Biaxial strain in the (100) plane as a control on the minimum direct gap of LaYAl2O6 (I-42m)

We ask at which biaxial strain in the (100) plane the minimum direct gap of LaYAl2O6 (I-42m) reaches 3.71 eV, within 0.02 eV, and answer this with calculations using PBE in VASP 6.6.1. All calculations start from structures that PBEsol had already relaxed. Only the settings 0, +1, +2 and +3 % enter the calculations, so the answer must come from among them.

At +1 %, the first calculation yields 3.61 eV. The value lies below the target. One run alone does not reveal the direction, so we try +2 % next and obtain 3.50 eV. A linear estimate places the target at about +0.1 %. Taking the nearest available setting, 0 %, we obtain 3.70 eV. The value now falls within the tolerance, which ends the search after three runs.

The runs discussed above appear in order in the following table.

<table>
<tr><th>strain (%)</th><th>minimum direct gap (eV)</th></tr>
<tr><td>1</td><td>3.61</td></tr>
<tr><td>2</td><td>3.50</td></tr>
<tr><td>0</td><td>3.70</td></tr>
</table>